Calculations with PET-OMat-S in UPET 0.3.1 are used to track down the pressure at which the volume per atom of SrSe (rock salt) comes to 28.7 Å³, allowing a margin of 0.2 Å³. Runs are available at 0, 2, 4 and 6 GPa and at no other settings.

At 0 GPa, the opening run comes out at 31.3 Å³. It is known that pressure lowers the volume per atom. Since the value found so far is too high, the search shifts accordingly to 2 GPa, where the result is 29.9 Å³.

A linear estimate from the last two runs points to roughly 3.7 GPa, so the next run uses the nearest available setting, 4 GPa, and yields 28.8 Å³. This is within the tolerance of the target value, so no further runs are needed.